### Searching crystals of space group I-42d for a target elastic constant C13

Here there are 13 crystals of space group I-42d, and the goal is the one whose elastic constant C13 comes to 113 GPa, within 3 GPa. Each candidate is calculated separately with PET-OMAD-S, using UPET 0.3.1.

Each candidate's volume per atom is already known from earlier calculations, and the table below lists them:

\begin{tabular}{lr}
\hline
candidate & volume per atom (Å³) \\
\hline
MgGeAs2 & 24.64 \\
MgGeP2 & 21.94 \\
Y2CdS4 & 23.51 \\
LiBS2 & 14.48 \\
LiPN2 & 9.34 \\
SiSnP2 & 21.11 \\
InCuTe2 & 29.75 \\
In2AsP & 26.77 \\
GaAgSe2 & 24.31 \\
Si2BP & 15.04 \\
LiInS2 & 22.40 \\
MgGeN2 & 11.78 \\
GaInSb2 & 31.42 \\
\hline
\end{tabular}

What guides the choice is a trend in earlier results for crystals of space group I-42d: where the volume per atom is larger, the elastic constant C13 is mostly lower.

Beginning with Si2BP, we get an elastic constant C13 of 76 GPa.

We're below the target, so we pick LiPN2, whose volume per atom of 9.34 Å³ is smaller. That gives 113 GPa.

That matches the target of 113 GPa, so this is the crystal the search was after.